# Finding the biaxial strain in the (001) plane that gives Sr2SiCN4 (C2/m) a chosen maximum zone-centre phonon frequency without LO shift

We asked at which biaxial strain in the (001) plane the maximum zone-centre phonon frequency without LO shift of Sr2SiCN4 (C2/m) reaches 2013.9 cm⁻¹, to within 0.5 cm⁻¹, and answered this with PBEsol calculations in VASP 6.6.1. Only the settings -2.4, -1.6, -0.8 and 0 % are accessible in these calculations.

At 0 %, the first calculation yields 2009.5 cm⁻¹. Because the first run was made at an extreme setting and its value came out too low, the search can move in one direction only. With -1.6 %, the result is 2017.0 cm⁻¹.

The linear estimate based on the last two runs is about -0.94 %. At -0.8 %, the nearest setting available, the result is 2014.0 cm⁻¹. This is within the tolerance of the target, and the search ends here.